This part of the data set asks at which pressure the minimum optical phonon frequency of CuPt3 (Pmmm) reaches 73.6 cm⁻¹, within 0.6 cm⁻¹. The answer comes from calculations with PBE in CP2K 2026.2. Within this data set, results can only be looked up at 0, 2.5, 5, 7.5 and 10 GPa.

Starting at 0 GPa, the calculation gives 64.9 cm⁻¹. The search started at one end of the available settings. That first value is too low, so the remaining candidates all lie on one side, and 2.5 GPa comes next. Its result is 71.8 cm⁻¹. The last step went the right way but not far enough, so the next run is at 5 GPa, further on. It gives 73.5 cm⁻¹. The result is within the tolerance, so the search stops here.